We now ask which of 10 crystals that contain germanium has a density of states near the Fermi level of 0.79 states/eV per atom, within 0.06 states/eV per atom, calculating the density of states near the Fermi level for one candidate at a time with LDA in VASP 6.6.1. Earlier calculations provide the mean nearest-neighbour distance for each of the candidates, and we collect these values in the table that follows.

| candidate | structure | mean nearest-neighbour distance (Å) |
|---|---|---|
| TaGe | zinc blende | 2.48 |
| SiGe6Sn | Cm | 2.45 |
| GeSn3C2 | I-4m2 | 2.24 |
| Pd3Pt2Ge2Sn3 | P3m1 | 2.58 |
| TmAgGe | P-62m | 2.75 |
| PdPt3Si2Ge2 | Pm | 2.43 |
| Si3Ge2SnC2 | P3m1 | 2.14 |
| SrNiGe3 | I4mm | 2.50 |
| TaNiGe | P6_3mc | 2.44 |
| Ru3Ge | Cu3Au type | 2.67 |

Since earlier results for crystals that contain germanium mostly pair a larger mean nearest-neighbour distance with a higher density of states near the Fermi level, we can use the mean nearest-neighbour distance to steer the search among these candidates.

For the first candidate, Ru3Ge, the density of states near the Fermi level comes to 1.72 states/eV per atom. Since the result is too high, TaGe comes next. Its mean nearest-neighbour distance of 2.48 Å is smaller. The calculation gives 0.82 states/eV per atom. That falls within the tolerance, so the search ends here with this crystal after two runs.